## Finding the biaxial strain in the (110) plane at which SiGeO4 (I-4) reaches a target volume per atom

Here the task is to tune the biaxial strain in the (110) plane until the volume per atom of SiGeO4 (I-4) is 15.6 Å³, within 0.1 Å³. The runs are done with PET-OMat-S in UPET. You can only run the calculation at the following settings: -1.5, -0.75, 0, +0.75 and +1.5 %.

We start at 0 % and get 16.0 Å³. The current value is too high. We know that stretching a crystal usually gives it more volume. That points to −0.75 % as the next setting, and it gives 15.8 Å³. A linear estimate based on the last two runs points to about −1.50 %. We take the nearest available setting, −1.5 %, which gives 15.6 Å³. That is close enough to the target of 15.6 Å³, and we stop after three runs.